We look for the strain along [100] under uniaxial stress at which Mn9Fe2Pt (P4/mmm) has a transverse strain of −1.0 %, within 0.1 %, and run LDA calculations in GPAW to find it. Only -3, -1.5, +1.5 and +3 % are available as settings for the runs.

Starting at −3 %, we obtain 1.1 %. So far the result is too high. We know that a crystal that is stretched in one direction usually shrinks across it, so the next run uses +1.5 % and gives −0.5 %. A straight line through the last two points meets the target at roughly +2.9 %. At +3 %, the nearest setting, we get −1.0 %. That is close enough to the target of −1.0 %, and the search ends.